## Zr2Hf4C3N3 (Cm): setting the in-plane stress with the biaxial strain in the (010) plane

Using MACE-MPA-0 in MACE, we look for the biaxial strain in the (010) plane that brings the in-plane stress of Zr2Hf4C3N3 (Cm) to −11.6 GPa, with a tolerance of 2.0 GPa. The available settings are limited to -2.4, -1.2, +1.2 and +2.4 %.

At +1.2 %, the first calculation yields 6.3 GPa. Our current value is too high, and more stretching needs more tensile stress. The search therefore moves to −1.2 %, which gives −7.0 GPa. Drawing a straight line through the last two results, we expect the target near −2.0 %. We take the closest available setting, −2.4 %, and get −14.6 GPa. Neither −2.4 % nor −1.2 %, which are neighbours among the settings, gives a result within the tolerance, although the target of −11.6 GPa lies between their results. The closest is −2.4 %, with −14.6 GPa. A straight line between the two points reaches the target at about −1.9 %.